We want the share of As replaced by Sb at which the volume per atom of Ga2AsP (Pm) comes to 22.220 Å³, give or take 0.100 Å³. Calculations with PBEsol in the unnamed plane-wave code should tell us. The settings available for runs are 0, 33.3, 66.7 and 100 %, and only those.

First up is 100 %, giving 23.961 Å³. Run one was already at the end of the range, and the value was too high. That leaves one direction to go, so the next run used 33.3 %. Result: 22.207 Å³. The search ends here, since this is within the tolerance. Total: two runs. For the record, an interpolation between runs puts exactly 22.220 Å³ at about 33.8 %.